HfTi2O6 (C222): adjusting pressure to reach a chosen lattice parameter c

Goal: find the pressure at which the lattice parameter c of HfTi2O6 (C222) reaches 6.3822 Å, within 0.0020 Å. We run PET-MAD-S 1.6 calculations in UPET 0.3.1. The setup allows runs at 0, 1, 2 and 4 GPa and at no other settings.

The run at 0 GPa gives 6.4177 Å.

So far the value is too high, and pressure usually shortens the lattice parameters. This points to 2 GPa as the next setting. It gives 6.3881 Å.

The trend is right but the step too small. We push on to 4 GPa and obtain 6.3820 Å.

The result falls within the tolerance, and the search ends.